# The strain along [111] under uniaxial stress at which LiCl (rock salt) reaches a chosen uniaxial stress

This section determines the strain along [111] under uniaxial stress for which LiCl (rock salt) attains a uniaxial stress of -0.618 GPa, to within 0.100 GPa, using PBE calculations in CP2K. The calculations are possible at the settings -2, -1, +1 and +2 % and at no others.

As a starting point, a run at +1 % yields 0.603 GPa.

More stretching needs more tensile stress, as is known from physics. With the current value too high, this fixes the side on which the next setting lies, and -1 % was therefore run. Its result was -0.607 GPa. This is close enough to the target to end the search, which took two runs in total.